## Finding a crystal with a given formation energy among crystals of space group P4/mmm

Which of 10 crystals of space group P4/mmm has a formation energy of 0.275 eV/atom, within 0.060 eV/atom? We answer this one candidate at a time. Each calculation uses MACE-MPA-0 in MACE.

The table below lists the known mean atomic mass of each candidate.

\begin{tabular}{lr}
\hline
candidate & mean atomic mass (u) \\
\hline
InCuPt2 & 142.13 \\
Na2SeO & 35.24 \\
YbLaTi2O6 & 50.37 \\
Co2AgW & 102.39 \\
ScZrCu2 & 65.82 \\
Na3SeS2 & 35.34 \\
BaTi2PbS6 & 63.26 \\
Al2Ni9Ge & 54.57 \\
Ti2SnPbS6 & 61.40 \\
NaAu2N & 107.73 \\
\hline
\end{tabular}

We limit the rule to crystals of space group P4/mmm. For these, earlier results show that a higher mean atomic mass mostly means a higher formation energy. The next candidate is chosen accordingly.

The first calculation is for BaTi2PbS6. It yields -1.201 eV/atom.

The result lies below the target. So we move to a higher mean atomic mass. NaAu2N, with 107.73 u, gives 0.290 eV/atom.

The result meets 0.275 eV/atom. So this crystal is the answer.